### Finding the strain along [110] under uniaxial stress that gives K2TaSbO6 (P4/mmm) a chosen volume per atom

Our goal: tune the strain along [110] under uniaxial stress until the volume per atom of K2TaSbO6 (P4/mmm) comes to 12.76 Å³, to within 0.01 Å³. Each run is a PBEsol calculation done in VASP. Keep in mind that runs are possible only at 0, +1, +2 and +3 %, and at no other setting.

A first run at 0 % gives 12.63 Å³. Here the physics tells us where to go: stretching a crystal usually gives it more volume. Our value is too low, so we step to +1 % and get 12.69 Å³. If we draw a straight line through the last two points, it hits the target near +2.2 %. So we run at +2 %, the closest available setting, and get 12.76 Å³. This result is close enough to the target of 12.76 Å³, which ends the search.